**Tuning the volume per atom of SiO2 (P6_222) through the biaxial strain in the (11-20) plane**

Which biaxial strain in the (11-20) plane puts the volume per atom of SiO2 (P6_222) at 14.04 Å³, allowing 0.02 Å³ either way? Runs with BKS in LAMMPS 22 Jul 2025 provide the answer. Runs were possible at a fixed set of values, namely 0, +1, +2 and +3 %.

The search begins at 0 %, which gives 13.81 Å³.

The value stands too low at this point. Because stretching a crystal usually gives it more volume, the right move is clear. The search goes to +2 %. There it finds 14.04 Å³.

That counts as a match for 14.04 Å³. The search stops after two runs.